The aim here is to find the pressure at which YInN2 (P-3m1) has a lattice parameter a of 3.4016 Å, within 0.0030 Å. The lattice parameter a was calculated with PET-OMat-S in UPET. Runs could be performed only at 0, 2, 4, 6 and 8 GPa.

We started at 0 GPa, which gives 3.4162 Å. At this point the value is too high. It is known that pressure usually shortens the lattice parameters. Following this, we chose 4 GPa, which gives 3.3893 Å. A straight line through the last two runs reaches the target at about 2.2 GPa. The nearest available setting is 2 GPa, which gives 3.4024 Å. That result lies within the tolerance, so the search stops after three runs.